**Setting the biaxial strain in the (001) plane to match a wanted Fermi velocity for InBSbAs (Pmm2)**

We want to find the biaxial strain in the (001) plane at which InBSbAs (Pmm2) has a Fermi velocity of 6.50 ×10⁵ m/s, give or take 0.01 ×10⁵ m/s. The runs use PBEsol in GPAW. The set of settings that can be run is fixed to -1, -0.5, 0, +0.5 and +1 %.

We start at +0.5 % and get 6.66 ×10⁵ m/s. We are above the target, but one run does not give us a slope. At 0 %, the next run gives 6.55 ×10⁵ m/s. The direction is right and the step was too short. Going on to −0.5 %, we get 6.50 ×10⁵ m/s. The result falls within the tolerance, which completes the search.